Problem: which of 9 crystals with the wurtzite structure has a minimum direct gap of 2.1 eV, within 0.2 eV? The minimum direct gap is calculated for one candidate at a time with PBE in the unnamed plane-wave code. Earlier calculations give the following values of shortest interatomic distance for the candidates.

| candidate | shortest distance (Å) |
|---|---|
| SiC | 1.893 |
| BN | 1.567 |
| ZnS | 2.357 |
| GeSe | 2.604 |
| CdSe | 2.682 |
| AlAs | 2.478 |
| GaN | 1.967 |
| BeO | 1.656 |
| AlN | 1.902 |

Here we rely on earlier results for crystals with the wurtzite structure, in which a larger shortest interatomic distance mostly goes together with a smaller minimum direct gap.

The first candidate is AlN, whose minimum direct gap comes out as 4.0 eV. Too high, then. Next is ZnS, whose shortest interatomic distance of 2.357 Å is larger, and it yields 2.1 eV. Since this crystal meets the target, the search is complete after two runs.